Among 13 crystals of space group P-43m, the target is a maximum zone-centre phonon frequency without LO shift of 662.29 cm⁻¹ to within 20.00 cm⁻¹. Calculations use PET-OMat-S in UPET 0.3.1 and treat one candidate at a time. For each candidate, the bulk modulus is known from earlier calculations:

```
candidate  bulk modulus (GPa)
Mn4SnN4                   108
Mg3Ag2Te4                  38
In4Sb3As                   37
Y3BePS4                    71
Mg4MoN4                   129
LiAg3Cl4                   27
Si4GeC3                   155
Na3SrYSe4                  30
Ga4Sb3As                   47
Y3GaN4                    110
GaIn3P4                    63
AlIn3P4                    65
Si3C5                     228
```

The search draws on a trend seen earlier for crystals of space group P-43m: a higher bulk modulus mostly comes with a higher maximum zone-centre phonon frequency without LO shift.

We start with Y3GaN4: 569.44 cm⁻¹.

Below target, so the search moves to Mg4MoN4, with a higher bulk modulus (129 GPa), and obtains 582.87 cm⁻¹.

Since the value is below the target, the next candidate has a higher bulk modulus: Si4GeC3 at 155 GPa, giving 662.48 cm⁻¹.

The search therefore ends: this is the crystal sought.